### Which of the crystals that contain phosphorus comes closest to the wanted elastic constant C11

Among 8 crystals that contain phosphorus, one is sought whose elastic constant C11 equals 138.93 GPa to within 8.00 GPa. Candidates are calculated one by one with optB88-vdW in CP2K 2026.2.

The table lists the volume per atom of each candidate, taken from earlier calculations.

| candidate | volume per atom (Å³) |
|---|---|
| GaP (zinc blende) | 21.06 |
| PtP2 (Pa-3) | 16.14 |
| Al2PN (P3m1) | 15.26 |
| Al4As3P (P-43m) | 22.81 |
| NbP (WC type) | 16.31 |
| TaP (WC type) | 16.04 |
| GaP (P6_3/mmc) | 25.35 |
| NbP (I4_1md) | 16.20 |

Previous results for crystals that contain phosphorus relate the two properties. Those with a larger volume per atom mostly have a lower elastic constant C11, and this directs the choice.

The first candidate is TaP. Its elastic constant C11 comes out as 289.68 GPa. A value above the target calls for a larger volume per atom. The choice is GaP (zinc blende), whose volume per atom is 21.06 Å³, and its result is 123.33 GPa. The value lies below the target. Next comes NbP (WC type), which has a smaller volume per atom, namely 16.31 Å³, and gives 256.23 GPa. The search yields no result. By the rule of the search and the values obtained so far, the required volume per atom is between 16.31 Å³ and 21.06 Å³. The candidates not yet tried all fall outside this range. The closest value, 123.33 GPa, belongs to GaP (zinc blende).